## Matching a set electron affinity within films that contain silver

We look among 13 films that contain silver for one whose electron affinity is 3.390 eV, to within 0.040 eV. Each candidate is calculated separately with r2SCAN in VASP 6.6.1. Structure relaxation was done separately, with PBEsol. From earlier calculations, the band gap of each candidate is already known:

| candidate | crystal structure | film | band gap (eV) |
|---|---|---|---|
| AgAuSe2(010) | – | 8 Å, Ag at the surface | 0.28 |
| AgHF2(11-20) | R-3m | 9.3 Å | 2.18 |
| AlAgSeS(010) | Cc | 4.1 Å | 2.95 |
| Ag2O(111) | – | 11 Å, O at the surface | 0.61 |
| CuAgS(010) | Cmcm | 13.5 Å | 0.45 |
| AgInTe2(11-20) | R-3m | 4.2 Å | 2.05 |
| K3Ag2Bi5S10(11-20) | – | 10 Å, Ag at the surface | 1.03 |
| AlAgS2(110) | I-42d | 9.9 Å | 2.46 |
| AgCl(001) | rock salt | 16.3 Å | 1.51 |
| TaAgO3(11-20) | R-3c | 8.2 Å | 2.16 |
| Li2AgCl3(010) | Immm | 13.1 Å | 3.49 |
| Li3Ag2Br5(001) | – | 14 Å, Ag at the surface | 1.67 |
| AgBr(11-20) | wurtzite | 4.4 Å | 2.54 |

In earlier results for films that contain silver, band gap and electron affinity mostly move in opposite directions: a larger band gap, a smaller electron affinity. That tells us where to look.

First candidate: AgHF2(11-20). Its electron affinity comes out at 3.762 eV. Above target. Next is AgBr(11-20), with a larger band gap of 2.54 eV. Result: 3.510 eV. Join the last two results with a straight line and the target falls at a band gap near 2.71 eV. We take AlAgSeS(010), with 2.95 eV, and get 3.393 eV. So this is the crystal we were looking for.